To find a crystal with a minimum direct gap of 1.3 eV, within 0.1 eV, among 14 crystals that contain titanium, we calculate the minimum direct gap of the candidates one by one, with PBEsol in CP2K 2026.2. Earlier calculations give the mean nearest-neighbour distance of each candidate, as listed below.

```
candidate   structure  mean nearest-neighbour distance (Å)
SrTi2GeO6      P4/mmm                                2.095
Sr2TiO4        I4/mmm                                2.103
HfTiO4           Cmmm                                1.984
TiO2         P4_12_12                                1.811
PbTiO3            R3m                                2.021
TiGe2SnO6       Fm-3m                                2.109
TiO2            Fd-3m                                1.807
SrCaZrTiO6      F-43m                                2.133
TiSiO4          F-43m                                1.658
ZrTiPb2O6      P4/mmm                                2.162
HfTiO4         P2_1/m                                1.878
TiS2            I-42d                                2.267
Ti3SnS8           P-4                                2.283
Ti2Pb3O7       I4/mmm                                2.142
```

Among crystals that contain titanium, a larger mean nearest-neighbour distance has mostly gone with a smaller minimum direct gap in earlier results. We use this to decide which candidate to try. First we calculate TiSiO4 and obtain 4.3 eV. That is too high, so we turn to a crystal with a larger mean nearest-neighbour distance: Ti3SnS8, whose mean nearest-neighbour distance is 2.283 Å. It gives 1.4 eV. This crystal satisfies the requirement, and we can stop after two runs.